The biaxial strain in the (001) plane at which the mean nearest-neighbour distance of TiSiO4 (Cmmm) equals 1.788 Å within 0.004 Å is sought. Calculations are carried out with rigid-ion Morse in LAMMPS 22 Jul 2025. Only the settings -3, -1.5, 0, +1.5 and +3 % are available for runs.

The first run is made at +3 % and gives 1.873 Å.
So far the result is too high. It is known that stretching a crystal usually moves its atoms apart. The search is therefore moved to +1.5 %, and 1.857 Å is obtained.
The value moved toward the target without reaching it. The setting is therefore advanced further, to 0 %, where 1.841 Å is obtained.
The last step went in the right direction but not far enough, so the next run is made further on, at −1.5 %. It gives 1.821 Å.
A straight line through the last two runs reaches the target at about −4.0 %. The nearest available setting, −3 %, is used next and gives 1.788 Å.
This is within the tolerance around the target of 1.788 Å, and the search is ended after five runs.